# Candidate search for a specified formation energy among crystals of space group P2 that contain oxygen

Calculations with LDA in VASP 6.6.1 were run on one candidate at a time to find which of 14 crystals of space group P2 that contain oxygen had a formation energy of -3.61 eV/atom, within 0.07 eV/atom. Values of mean nearest-neighbour distance for each candidate, taken from earlier calculations, were as follows.

| candidate | mean nearest-neighbour distance (Å) |
|---|---|
| SiGeSnO6 | 1.6819 |
| HfSiGeO6 | 1.6853 |
| AlSiGeO6 | 1.6549 |
| ZnCdW2O8 | 1.8865 |
| NbIn2SbO8 | 1.9644 |
| WSiGeO6 | 1.6854 |
| NbVIn2O8 | 1.8857 |
| LuYTa2O8 | 1.9629 |
| GaSiGeO6 | 1.6643 |
| YScTa2O8 | 1.9532 |
| TaNbIn2O8 | 1.9506 |
| LaYTa2O8 | 1.9833 |
| CdCuW2O8 | 1.8859 |
| FeSiGeO6 | 1.6688 |

Among crystals of space group P2 that contain oxygen, a larger mean nearest-neighbour distance had mostly gone with a lower formation energy in earlier results, and the choice was guided by this. The first calculation, for HfSiGeO6, gave -2.84 eV/atom. The result was above the target, so the next candidate had a larger mean nearest-neighbour distance. This was NbVIn2O8 (1.8857 Å), which gave -2.50 eV/atom. Contrary to the rule of thumb, NbVIn2O8 moved the result away from the target. This showed that mean nearest-neighbour distance alone did not decide the outcome, and the search went on. Being too high, the value called for a crystal with a larger mean nearest-neighbour distance. LaYTa2O8, at 1.9833 Å, was chosen and gave -3.64 eV/atom. This crystal was within the tolerance of the target, and the search ended after three runs.